At which biaxial strain in the (11-20) plane does the Fermi velocity of Au (hcp) reach 12.53 ×10⁵ m/s? A deviation of 0.02 ×10⁵ m/s is allowed. The runs use LDA in Elk. Before these calculations, the structures were relaxed. The method for that step was PBE. The settings at which a calculation may be performed are restricted to -0.5, 0, +0.5 and +1 %.

The first run is at 0 %. It gives 12.26 ×10⁵ m/s. Too low so far. One point cannot show the trend. The next run is at −0.5 %, and it gives 12.14 ×10⁵ m/s. Draw a straight line through the last two results. It meets the target near +1.13 %. The closest setting is +1 %, which gives 12.53 ×10⁵ m/s. The value is close enough to the target. No further runs are needed.